Task: find the biaxial strain in the (010) plane at which WMo3Te6S2 (Imm2) has a band gap of 0.362 eV (tolerance 0.010 eV). Calculations are run with MS2 in VASP. The crystal structures had been relaxed beforehand with r2SCAN+rVV10. Calculations can be carried out at 0, +0.5, +1 and +1.5 % and at no other settings.

Starting at 0 %, a value of 0.586 eV is found. With the first value too high and the first setting already at the edge of the range, all remaining candidates lie on one side. The run at +1 % followed, giving 0.442 eV. The last two runs, joined by a straight line, put the target near +1.56 %. At +1.5 %, the nearest available setting, 0.358 eV is obtained. The result lies within the tolerance of the target, so the search was ended after three runs.